To find a crystal with a volume per atom of 22.871 Å³, within 0.200 Å³, among 9 crystals of space group P3m1, the candidates are calculated successively with CHGNet 0.3.0+D3(BJ) in the chgnet package.

The table below gives the mean atomic mass of every candidate, which is known in advance.

```
candidate  mean atomic mass (u)
Ga2AsP                       61
In2AsP                       84
Ga4Se3S                      68
BaAlGeH                      59
Cd2SeS                       84
Al2GaAsP2                    43
ZnCdSe2                      84
ZnCd2S3                      64
Al2AsP                       40
```

Among crystals of space group P3m1, a higher mean atomic mass has in earlier results mostly gone together with a larger volume per atom. The search draws on this tendency.

For Ga2AsP, the first candidate, the calculation yields 21.262 Å³. Since the value falls short of the target, the next candidate should have a higher mean atomic mass. The choice falls on Ga4Se3S (68 u), which gives 23.004 Å³. Accordingly, this is the crystal that was looked for, and no further candidates need be examined.